We want the strain along [111] under uniaxial stress at which Si5Sn3 (P-43m) has a transverse strain of −0.54 %, give or take 0.07 %. To find it we run MACE-MPA-0 calculations with MACE. We're limited here, because the only settings available for a run are -2.4, -1.2, +1.2 and +2.4 %.

We start at +2.4 %, which gives −0.69 %.

What we have so far is too low. Physics helps here: a crystal that is stretched in one direction usually shrinks across it. Following that, the next setting is +1.2 %, and it gives −0.36 %. What we end up with is a target, −0.54 %, caught between +1.2 % and +2.4 %, two adjacent settings whose results both miss it by more than the tolerance. Of the two, +2.4 % comes closer, giving −0.69 %, and a linear estimate between them places the target at about +1.9 %.